**Matching a chosen effective electron mass within a set of crystals that contain bromine**

Goal of this workflow: among 12 crystals that contain bromine, find one whose effective electron mass is within 0.008 mₑ of 0.342 mₑ. The candidates are calculated one at a time in VASP at the PBE level. Here is the band gap for each candidate, as found in earlier calculations.

```
candidate,structure,band gap (eV)
NaAgBr2,P3m1,1.70
NaInBr4,R-3m,0.63
CaCdAsBr,Pmm2,1.07
LiBr,rock salt,4.93
K2TeBr6,Fm-3m,1.98
CsGeI2Br,Pmmm,1.62
Li4H3BrO3,P2_1/m,4.56
CsPbI2Br,P4/mmm,1.52
MgZn2Br6,P-3m1,2.53
CsLiBrCl,P4/nmm,4.12
TlPbBr3,Pnma,2.72
SrCaBr4,R-3m,4.01
```

For crystals that contain bromine, earlier calculations suggest that band gap and effective electron mass tend to rise together. The choice of the next candidate follows this trend.

The first candidate is NaAgBr2, and its effective electron mass comes out at 0.289 mₑ. We need to go up, so we try MgZn2Br6, whose band gap of 2.53 eV is larger. The calculation gives 0.342 mₑ. The result lies within the tolerance, which makes this crystal the answer.